### Search over biaxial strain in the (010) plane for a wanted band gap of MgSiO3 (C2/c)

Calculations with vdW-DF-cx in SIESTA determine the biaxial strain in the (010) plane that brings the band gap of MgSiO3 (C2/c) to 4.481 eV within 0.006 eV. Crystal structures relaxed with PBE before these calculations. The available settings are limited to -1, -0.5, 0, +0.5 and +1 %.

At 0 %: 4.543 eV.

Too high, direction unknown from one run. Second run at +0.5 % gives 4.513 eV.

By a straight line through the last two runs, the target lies at about +1.03 %. Run at +1 %, the nearest available: 4.482 eV.

The search is complete after three runs, as this result lies within tolerance.